**Finding the pressure that gives WS2 (P6_3/mmc) a wanted lattice parameter c**

The aim is to find the pressure at which WS2 (P6_3/mmc) has a lattice parameter c of 11.9343 Å, to within 0.0200 Å. Runs are made with PBE+D3(BJ) in VASP 6.6.1. Only the following settings can be run: 0, 1, 2 and 3 GPa.

At 0 GPa the result is 12.1291 Å. The value so far is too high. Since pressure usually shortens the lattice parameters, the next setting should lie on the side that corrects this, so the next run uses 2 GPa. It gives 11.8653 Å. With the target between the values at 0 GPa and 2 GPa, the next calculation is at 1 GPa. It gives 11.9828 Å. Settings 1 GPa and 2 GPa are neighbours, and their results bracket 11.9343 Å. Neither is close enough. The nearest result comes from 1 GPa (11.9828 Å). Linear interpolation puts the target near 1.4 GPa.